The task is to find which of 12 crystals of three elements has a density of 4.29 g/cm³, within 0.20 g/cm³. The density is calculated with SCAN in VASP, one candidate at a time.

The following table lists the known mean atomic mass of every candidate.

| candidate | structure | mean atomic mass (u) |
|---|---|---|
| Cs3ScCl6 | Fm-3m | 65.6 |
| Pb2TeS | P3m1 | 143.5 |
| HgZnTe2 | P3m1 | 130.3 |
| Al2TeS | P4/mmm | 53.4 |
| In5As2P3 | I-4m2 | 81.7 |
| GePb2C | P3m1 | 124.8 |
| Li2GaAu | F-43m | 70.1 |
| HfTiC2 | R-3m | 62.6 |
| KAl2Ga | F-43m | 40.7 |
| Mg4GeSn | P4/mmm | 48.1 |
| Si3GeSn2 | P3m1 | 65.7 |
| TlAuBi2 | P4/mmm | 204.8 |

The choice is guided by what earlier results show for crystals of three elements: a higher mean atomic mass usually comes with a higher density. For Mg4GeSn, the first candidate, the calculation gives a density of 3.39 g/cm³. To bring the value up, we move to a higher mean atomic mass and take HfTiC2, at 62.6 u. The calculation gives 9.27 g/cm³. The two latest results, taken on a straight line, point to a mean atomic mass of roughly 50.3 u. We choose Al2TeS, whose mean atomic mass of 53.4 u is the nearest remaining, and obtain 4.16 g/cm³. With this, the crystal that matches the target of 4.29 g/cm³ has been found.